Finding the pressure at which AlInAsP (Pmm2) reaches a target mean nearest-neighbour distance

The aim is to find the pressure at which AlInAsP (Pmm2) has a mean nearest-neighbour distance of 2.445 Å, to within 0.001 Å. The runs use SCAN in GPAW. The choice is limited to 0, 0.5, 1 and 1.5 GPa. Settings in between can't be run.

We start at 0 GPa and get 2.451 Å. We are too high at the moment. Since pressure usually brings the atoms closer together, 1 GPa is the sensible next step. It comes out at 2.440 Å. A straight line through the last two runs reaches the target at about 0.55 GPa. The nearest available setting is 0.5 GPa, which gives 2.445 Å. That matches 2.445 Å within the tolerance, so no more runs are needed.